The question is which share of Te replaced by S brings the volume per atom of CdCu2SnTe4 (I-42m) to 29.4 Å³, within 0.4 Å³. Each run uses PET-OMAD-S in UPET. Available settings for runs: 0, 12.5, 50, 75 and 100 %, and none in between.

The search starts at 75 % and gets 22.6 Å³. That is too low, and one run does not show which way to go. A second run at 100 % gives 20.7 Å³. The value moved away from the target, so the search turns to 50 %: 24.8 Å³. Not far enough yet. Continuing to 12.5 % gives 28.3 Å³. On a straight line through the last two points, the target lies at about 1 %. A run at the nearest setting, 0 %, gives 29.6 Å³. The result lies within tolerance, and the search is complete after five runs.